Using PBE in GPAW 26.7.0, the net spin moment per atom of 11 crystals of space group P2/m that contain platinum is calculated one at a time until one comes to 0.91 μB, within 0.05 μB. From earlier calculations, the density of states near the Fermi level of each candidate is already known. Here they are:

```
candidate   DOS within 0.2 eV of the Fermi level (states/eV per atom)
Ni3Pt                                                             1.4
MnFe2Pt3                                                          0.6
Co3PtTe4                                                          0.8
Co4NiPtRu2                                                        1.5
Fe2CoPt                                                           1.0
Fe3Co2Pt                                                          0.7
Fe2NiPt3                                                          0.9
CoNi2Pt                                                           1.3
Ni2PdPt                                                           1.5
CoNiPt                                                            1.2
Fe2NiPt                                                           0.9
```

In earlier results for crystals of space group P2/m that contain platinum, the ones with a higher density of states near the Fermi level were mostly the ones whose net spin moment per atom was smaller, and that guided the order of the search.

Starting with Ni3Pt, the result was 0.53 μB. That is too low, so the next candidate has a lower density of states near the Fermi level: CoNiPt, with 1.2 states/eV per atom. It gave 0.95 μB. That matches the target of 0.91 μB within the tolerance, so this is the crystal I was looking for. It took two runs to find it.